## Selecting from crystals that contain oxygen by mean nearest-neighbour distance

Among 12 crystals that contain oxygen, we seek one with a mean nearest-neighbour distance of 2.11 Å (within 0.02 Å). Candidates are calculated singly, with PBEsol+U in SIESTA, until one meets this.

The mean atomic mass is already known for every candidate and is listed in the table below.

```
candidate           mean atomic mass (u)
ZrTiPb2O6 (P4mm)                      65
Li6ZnO4 (P4_2/nmc)                    16
Li6CdO4 (P4_2/nmc)                    20
V2PbP4O14 (P-1)                       31
CdO (rock salt)                       64
Ca2TiSnO6 (P4mm)                      34
MgSO4 (Cmcm)                          20
TaSbO5 (I4mm)                         55
HfNiBi2O6 (R3)                        75
LaYCu2O4 (P2/m)                       52
InCuO2 (P6_3/mmc)                     53
Sr2YFeO6 (Fm-3m)                      42
```

Earlier results for crystals that contain oxygen show that those with a higher mean atomic mass mostly have a larger mean nearest-neighbour distance. This guides the choice of the next candidate. For the first candidate, LaYCu2O4, the mean nearest-neighbour distance comes out at 1.94 Å. That is too low, so the next candidate is a crystal with a higher mean atomic mass: ZrTiPb2O6, whose mean atomic mass is 65 u. It gives 2.09 Å. So ZrTiPb2O6 is the crystal sought, with a value of 2.09 Å against 2.11 Å, found after two runs in all.